To find the share of S replaced by O giving Lu2S3 (R-3c) a formation energy of −3.3019 eV/atom (tolerance 0.0700 eV/atom), a series of r2SCAN calculations was run in the unnamed code. Settings other than 0, 16.7, 66.7, 83.3 and 100 % cannot be run.

The search starts at 100 %, with a result of −3.8264 eV/atom. The first run used a setting at one end of the range, and its result was too low. Only settings on one side of it remain, so 66.7 % is run next. It gives −3.2778 eV/atom. This is within the tolerance, and the search ends.